## How the thickness of a hydrogen-capped film with (111) faces can bring C (diamond) to a wanted ionisation energy

In this section I look for the thickness of a hydrogen-capped film with (111) faces that brings the ionisation energy of C (diamond) to 3.44 eV, within 0.02 eV, with calculations done in CP2K at the PBE level. Before these calculations, the structures of the crystals had been relaxed with a different method, PBEsol. Only the settings 6.2, 8.2, 10.3 and 12.3 Å were available for the runs.

Starting at 8.2 Å, the calculation returns 3.61 eV.

The result is above the target, but with only one run it is not clear in which direction to change the setting, so I ran a second calculation at 12.3 Å, giving 3.45 eV. This value is sufficiently close to the target, and so no further runs were needed.